We want the strain along [100] under uniaxial stress at which Fe6Co6NiPt (P4mm) has a volume per atom of 12.00 Å³, to within 0.01 Å³, and we find it with MACE-MPA-0 calculations in MACE. The choice is limited to the settings that can actually be calculated, namely -1.5, 0, +1.5 and +3 %.

To begin with, a run at +1.5 % gives 11.97 Å³.

Physics gives a clear hint here, since stretching a crystal usually gives it more volume. As the value so far is too low, the next step is +3 %, which yields 12.00 Å³. This is close enough to the target of 12.00 Å³, and the search stops.